Progress on matching a set formation energy among crystals that contain tungsten

We set out to find which of 11 crystals that contain tungsten has a formation energy of −0.7665 eV/atom, within 0.0300 eV/atom, calculating the formation energy with PBEsol in Quantum ESPRESSO for one candidate at a time. The table below lists the mean nearest-neighbour distance of the candidates, taken from calculations carried out earlier.

| candidate | structure | mean nearest-neighbour distance (Å) |
|---|---|---|
| ZrVWC2 | R3m | 2.1226 |
| TaW2N3 | P-62m | 2.1912 |
| W3Mo5N8 | P-6m2 | 2.1468 |
| TiWCN | P2/m | 2.1081 |
| WMo | Ama2 | 2.5777 |
| PtRhW6 | P4/mmm | 2.7769 |
| VW3 | Fm-3m | 2.6890 |
| W2Mo5 | C2/m | 2.7110 |
| NbW4 | R-3m | 2.7371 |
| ZrWN2O2 | Pc | 1.9803 |
| WSi2 | fluorite | 2.5265 |

Since earlier work on crystals that contain tungsten found that a larger mean nearest-neighbour distance usually accompanies a higher formation energy, the candidates were chosen with this in mind.

A first calculation, for ZrVWC2, yielded a formation energy of −0.4293 eV/atom. This is too high, so we turned next to a crystal with a smaller mean nearest-neighbour distance, namely ZrWN2O2, whose mean nearest-neighbour distance is 1.9803 Å. It gave −1.8215 eV/atom. Drawing a straight line through the two most recent results points to a mean nearest-neighbour distance of roughly 2.0881 Å. Among the candidates left, TiWCN lies closest, at 2.1081 Å, and its calculation returned −0.7831 eV/atom. That matches the target of −0.7665 eV/atom, and the search was complete.